The question is which strain along [001] under uniaxial stress gives RuSn2 (I4/mcm) a density of states near the Fermi level of 0.78 states/eV per atom, within a tolerance of 0.01 states/eV per atom. Each step is a calculation with PBEsol, carried out in Quantum ESPRESSO. Runs are available at -3, -2, -1 and 0 % and at no other settings.

To begin with, a run at 0 % gives 0.66 states/eV per atom. The search began at the edge of the range, where the result turned out too low. That narrowed the options to settings on one side only, and the following run, with -1 %, gives 0.69 states/eV per atom. The last step went the right way but not far enough, so the next run goes further, to -3 %. It gives 0.78 states/eV per atom. The result sits close enough to the target to count as a hit, and the search finishes after three runs.